### Matching a desired effective electron mass across crystals of space group P4/mmm

To find a crystal among 12 crystals of space group P4/mmm with an effective electron mass of 0.14 mₑ (within 0.02 mₑ), candidates were calculated one after another at the PBEsol level using VASP 6.6.1. Table entries below give the minimum direct gap of each candidate as known from earlier calculations.

| candidate | minimum direct gap (eV) |
|---|---|
| SrTiSnPbO6 | 2.347 |
| La2MgSiO6 | 3.114 |
| CsRbPb2Br6 | 1.420 |
| CsMg4AsN2 | 0.350 |
| NbInGe2O6 | 1.615 |
| SrCdF4 | 4.131 |
| La2ScInO6 | 2.270 |
| CsPbI2Br | 1.204 |
| InTlI2 | 1.270 |
| CaSc2HfO6 | 1.650 |
| BaSrLi2Br6 | 3.374 |
| BaSrLi2Cl6 | 4.288 |

Earlier results for crystals of space group P4/mmm show that those with a larger minimum direct gap mostly have a larger effective electron mass. This guides the choice among the candidates.

1. A first calculation for BaSrLi2Cl6 gives 0.50 mₑ.
2. As the result is too high, La2ScInO6 was taken next because of its smaller minimum direct gap, 2.270 eV, and it gives 0.70 mₑ.
3. The result for La2ScInO6 runs counter to the rule of thumb and lies further from the target, so the minimum direct gap does not settle the matter by itself. Being too high, this led us to a candidate with a smaller minimum direct gap, namely CsPbI2Br (1.204 eV), for which the calculation gives 0.15 mₑ.

With 0.15 mₑ, CsPbI2Br meets the target of 0.14 mₑ, after three runs.